# Setting the density of AlCo (CsCl type) by adjusting the biaxial strain in the (001) plane

Which biaxial strain in the (001) plane brings the density of AlCo (CsCl type) to 6.44 g/cm³, within 0.01 g/cm³? PBEsol calculations in VASP 6.6.1 give the answer. The only available settings are -1.5, -1, -0.5 and 0 %.

Starting at 0 % gives 6.34 g/cm³. Because stretching a crystal usually lowers its density, a value that is too low points to -1 % as the next setting. It gives 6.41 g/cm³. The linear estimate from the last two runs is about -1.43 %, so the next run is at -1.5 %, the nearest setting: 6.44 g/cm³. This is within tolerance of the target, so the search ends.

The runs described above are listed below in the order they were made.

| strain (%) | density (g/cm³) |
|---|---|
| 0 | 6.34 |
| -1 | 6.41 |
| -1.5 | 6.44 |